We look for the pressure that brings the band gap of W3MoSe3S5 (Pm) to 0.665 eV, within 0.020 eV, calculating each setting with LDA in GPAW 26.7.0 with local orbitals. The crystal structures had been relaxed with rev-vdW-DF2 before these calculations. We can only run the calculations at 0, 2, 4, 6 and 8 GPa.

At 0 GPa, the first result is 0.886 eV. The value from the first run, made at the extreme setting, is too high. With only one direction left, we take 4 GPa next. The result is 0.657 eV.

With 0.657 eV at 4 GPa, the target is met. In total we needed two runs. Interpolated between the results, the setting for exactly 0.665 eV is about 3.86 GPa.